## Search over biaxial strain in the (001) plane for a set in-plane stress of Al2Cu (antifluorite)

Target: an in-plane stress of -6.2 GPa for Al2Cu (antifluorite), within 0.6 GPa. To get there, the biaxial strain in the (001) plane is changed and each run is calculated in GPAW with PBEsol. The available settings are -3, -1.5, +1.5 and +3 %, and no others can be run.

The first setting tried is +1.5 %, which gives 2.5 GPa.

So far the value is too high. Known from physics: more stretching needs more tensile stress. Next run uses -3 % and gives -5.9 GPa. That is within the tolerance of the target, so the search stops here.